For 10 crystals that contain niobium I look for a density of 10.1 g/cm³, allowing 0.3 g/cm³. The density is calculated in UPET with PET-OMat-S+D3(BJ), one candidate after another. I list the candidates with their mean atomic mass, which is known in advance.

```
candidate	structure	mean atomic mass (u)
Nb2ZnCdS7	C2	53
NbBiC2	R3m	81
Li3NbO4	Pnma	22
NbRuBi	half-Heusler	134
TaNb3P4	C2	73
TaNbSb2O10	Pm	48
NbI2Cl2	Immm	84
TaNbSb2	Pc	129
NbCoSn	half-Heusler	90
TaNbSb2	Cc	129
```

Earlier results for crystals that contain niobium show that those with a higher mean atomic mass mostly have a higher density, and I use this to guide the choice.

1. For Nb2ZnCdS7, the first candidate, the result is 3.8 g/cm³.
2. The value falls short of the target. Next comes NbRuBi, with a higher mean atomic mass of 134 u, and it gives 10.9 g/cm³.
3. The value exceeds the target. Next comes TaNbSb2 (Pc), with a lower mean atomic mass of 129 u, and it gives 10.3 g/cm³.

With this result the crystal matches the target, and I stop.